Using PBEsol in VASP, the volume per atom of ZnCdH2F2 (Cmmm) is calculated at several values of the pressure until it comes to 9.940 Å³, within 0.080 Å³. The calculations are limited to 0, 5, 10 and 15 GPa, and no other settings are possible.

We start at 0 GPa and obtain 11.593 Å³.

The value so far is too high. Since pressure lowers the volume per atom, the next setting should lie on the side that corrects this, so the next run uses 10 GPa. It gives 10.364 Å³.

A straight line through the last two runs reaches the target at about 13.4 GPa. The nearest available setting is 15 GPa, which gives 9.951 Å³.

The result falls within the tolerance. No further runs are needed.

Below is the full list of runs, in the same order as they were made.

| pressure (GPa) | volume per atom (Å³) |
|---|---|
| 0 | 11.593 |
| 10 | 10.364 |
| 15 | 9.951 |